## Setting the strain normal to the plane of LaZn2 (Imma) by varying the biaxial strain in the (010) plane

At which biaxial strain in the (010) plane does the strain normal to the plane of LaZn2 (Imma) reach -1.460 %, within 0.100 %? Calculations with PET-MAD-S 1.6 in UPET answer this. Runs can only be done at -1.5, -0.75, +0.75 and +1.5 %. Nothing in between is available.

The first run, at -0.75 %, gives 0.741 %.

So far the result is too high. It is known that a crystal that is stretched in a plane usually gets thinner across it. This points to +0.75 % as the next setting, and it gives -0.745 %.

A straight line through the two latest runs crosses the target at about +1.47 %. The run at +1.5 %, nearest to this, gives -1.525 %.

This meets the tolerance, which ends the search after three runs.

The following table summarizes every run so far, in chronological order.

| strain (%) | normal strain (%) |
|---|---|
| -0.75 | 0.741 |
| 0.75 | -0.745 |
| 1.5 | -1.525 |